**Finding the biaxial strain in the (111) plane that gives GaAs (zinc blende) a chosen strain normal to the plane**

Our question is at what biaxial strain in the (111) plane the strain normal to the plane of GaAs (zinc blende) reaches 1.03 %, allowing a tolerance of 0.20 %. To answer it, we run calculations with bond-order in LAMMPS. Only -3, -1.5, +1.5 and +3 % are available as settings for the runs, and any answer must be chosen from among them.

We begin with a first run at +1.5 %, which gives -0.92 %. With a value that is too low, we can use what physics tells us to pick the next setting. In this case a crystal that is stretched in a plane usually gets thinner across it, which points toward -3 %, and that setting gives 1.94 %. A linear estimate from the last two runs points to roughly -1.6 %. The nearest setting we can use is -1.5 %, which gives 0.95 %. That result is close enough to the target, 1.03 %, and the search ends after three runs.